I want to know at which biaxial strain in the (0001) plane the strain normal to the plane of LaCuO2 (R-3m) comes to -1.135 %, within 0.100 %. To find out, I run PBE calculations in SIESTA 5.4.2. The settings at which I am able to carry out runs are -1.5, -0.75, +0.75 and +1.5 %.

I begin at -1.5 %, which gives 1.129 %. My result is too high at this point. Since a crystal that is stretched in a plane usually gets thinner across it, the next setting should be +0.75 %. It gives -0.538 %. From the last two runs, a straight line suggests about +1.56 %. I take +1.5 %, the nearest available setting, which gives -1.068 %. That meets the tolerance, and the search is complete.

The table below lists all the runs I have just described, in the order in which I made them.

```
strain (%)	normal strain (%)
-1.5	1.129
0.75	-0.538
1.5	-1.068
```